Search over biaxial strain in the (001) plane for a chosen strain normal to the plane of BaAl4PbTe8 (P422)

Calculations with PBE in GPAW 26.7.0 were used to find at which biaxial strain in the (001) plane the strain normal to the plane of BaAl4PbTe8 (P422) came to -0.7 %, within 0.1 %. Calculations could be carried out only at -3, -1.5, +1.5 and +3 %.

A first calculation at -3 % yielded 1.3 %. The value so far was too high. Since a crystal that is stretched in a plane usually gets thinner across it, the next run used +1.5 %, which gave -0.7 %. This lay within the tolerance, and no further settings were tried.